Search over share of La replaced by Sc for a target mean nearest-neighbour distance in LaS (rock salt)

At what share of La replaced by Sc does the mean nearest-neighbour distance of LaS (rock salt) come to 2.7647 Å, within 0.0200 Å? To answer this, we carried out PBE calculations with CP2K. The setting can take only the values 0, 33.3, 66.7 and 100 %, and no other values were available for the calculations.

We started at 0 %, which gives 2.9473 Å. Because the first run was made at an extreme setting and its value came out too high, the search can move in one direction only. With 66.7 %, the result is 2.6365 Å. A straight line through the last two runs reaches the target at about 39 %. The nearest available setting is 33.3 %, which gives 2.7670 Å. This value is close enough to the target of 2.7647 Å, and no further runs are needed.